Target shear modulus: candidates among crystals of two elements

The aim is to find, among 12 crystals of two elements, one with a shear modulus of 42.9 GPa to within 1.0 GPa. Each candidate is calculated in turn with MEAM in LAMMPS. The table lists the mean nearest-neighbour distance for each candidate, taken from earlier calculations.

| candidate | structure | mean nearest-neighbour distance (Å) |
|---|---|---|
| Ni5Pd3 | I4/mmm | 2.6112 |
| MnFe3 | Cmmm | 2.4804 |
| Fe7Ni2 | P-31m | 2.5333 |
| Cu6Pt | C2/m | 2.5497 |
| Si7C | P-43m | 2.1687 |
| FePd | R-3m | 2.6608 |
| Ti7V | P-6m2 | 2.8526 |
| Fe3Ni | Fm-3m | 2.4743 |
| Ni6Pd | R-3 | 2.4995 |
| CoCu | WC type | 2.5147 |
| Ni5Pd | P2/m | 2.5080 |
| Ni2Pd | CdI2 type | 2.5460 |

Earlier results for crystals of two elements show that those with a larger mean nearest-neighbour distance mostly have a lower shear modulus. This guides the choice of candidates.

The first result, for MnFe3, is 77.1 GPa.

To bring the value down, the next candidate has a larger mean nearest-neighbour distance. This is Ti7V at 2.8526 Å, giving 42.3 GPa.

That meets the target of 42.9 GPa within the tolerance. The search ends here, after two runs.